### Biaxial strain in the (001) plane required for a given density of NiSi2 (fluorite)

The objective is a density of 4.797 g/cm³ for NiSi2 (fluorite), to within 0.004 g/cm³, by adjusting the biaxial strain in the (001) plane. Each run is a WC calculation in SIESTA 5.4.2. Only the following settings can be evaluated: -1.5, -0.75, 0, +0.75 and +1.5 %.

At -0.75 %, the initial run gives 4.842 g/cm³.

The value so far is too high. Since stretching a crystal usually lowers its density, the next run uses +0.75 %, which gives 4.798 g/cm³.

The result agrees with the target of 4.797 g/cm³ within the tolerance, so no further runs are needed.